Among 10 crystals of space group Cmmm that contain oxygen, we look for a mean nearest-neighbour distance of 2.0881 Å with a tolerance of 0.0090 Å. The mean nearest-neighbour distance of each candidate is calculated with LDA in VASP 6.6.1, one at a time. The table below lists the mean atomic mass of each candidate, which is already known.

```
candidate,mean atomic mass (u)
LiLa4AuO8,63
Sr2CaTa3O9,60
MoTe3O12,42
Si3GeO8,24
NbRuO4,43
VRuO4,36
ZrHfO4,56
TaRuO4,58
NaSrTa2O6,57
Ru3PbO8,53
```

Earlier results for crystals of space group Cmmm that contain oxygen show that those with a higher mean atomic mass mostly have a larger mean nearest-neighbour distance. This rule guides the choice of the next candidate.

First, MoTe3O12 is calculated. The result is a mean nearest-neighbour distance of 1.8782 Å. The result is below the target. The next choice is a crystal with a higher mean atomic mass: LiLa4AuO8, at 63 u. It gives 2.0848 Å. The target is met by LiLa4AuO8, with 2.0848 Å.